Locating a chosen formation energy among crystals that contain molybdenum

Which of 11 crystals that contain molybdenum reaches a formation energy of −0.512 eV/atom, within 0.040 eV/atom? We answer by computing candidates in turn with PBE in SIESTA. Known values of the volume per atom, from earlier calculations, are listed for each candidate in the table.

```
candidate,structure,volume per atom (Å³)
V3Al2Mo3,Pmm2,14.814
YTaW3Mo,R3m,18.714
ZrMoC2,R-3m,11.584
NiRu2Mo2Si4,P3m1,15.521
NiMo,WC type,13.395
IrMo,R-3m,15.036
HfTiMoN3,P3m1,10.590
HfMo2N3,Cm,10.783
NiPtMo2,P2/m,14.579
PdRuMo2,P4/mmm,15.580
Nb2Mo2SeS5,Pm,17.815
```

In earlier results for crystals that contain molybdenum, a larger volume per atom usually accompanies a higher formation energy. Candidates are chosen with this in mind.

The first candidate is HfTiMoN3. Its formation energy comes out as −1.373 eV/atom.

Since the value is below the target, we try V3Al2Mo3, with a larger volume per atom of 14.814 Å³. This gives −0.123 eV/atom.

We draw a straight line through the last two results. It places the target near a volume per atom of 13.499 Å³. The nearest remaining candidate, NiMo at 13.395 Å³, gives 0.152 eV/atom.

Against the rule of thumb, NiMo increases the distance to the target. The volume per atom is thus not all that counts. Since the value is above the target, we try HfMo2N3, with a smaller volume per atom of 10.783 Å³. This gives −0.953 eV/atom.

By a linear estimate, the target corresponds to a volume per atom of about 11.825 Å³. ZrMoC2, at 11.584 Å³, is the nearest remaining choice. It yields −0.507 eV/atom.

It matches −0.512 eV/atom within the tolerance. The search ends after five runs.